Adjustment of the maximum zone-centre phonon frequency without LO shift of Ba2HfTiO6 (Fm-3m) by variation of biaxial strain in the (001) plane

The target is a maximum zone-centre phonon frequency without LO shift of 742.4 cm⁻¹ ± 2.0 cm⁻¹ for Ba2HfTiO6 (Fm-3m). The biaxial strain in the (001) plane is varied, and each setting is evaluated with PBE in VASP. No settings other than -1.2, 0, +1.2 and +2.4 % are accessible in the calculations.

Starting at 0 % gave 757.7 cm⁻¹. As the result lies above the target and the trend is not yet known, a second point was calculated at +2.4 %, with the result 732.8 cm⁻¹. A linear estimate from the last two results places the target near +1.5 %. The closest available setting is +1.2 %, which gave 741.6 cm⁻¹. This is within the tolerance of the target, and the search was ended after three runs.

All runs described above are listed in the following table in the order in which they were carried out.

```
strain (%)  max. phonon at Γ, no LO shift (cm⁻¹)
0                                          757.7
2.4                                        732.8
1.2                                        741.6
```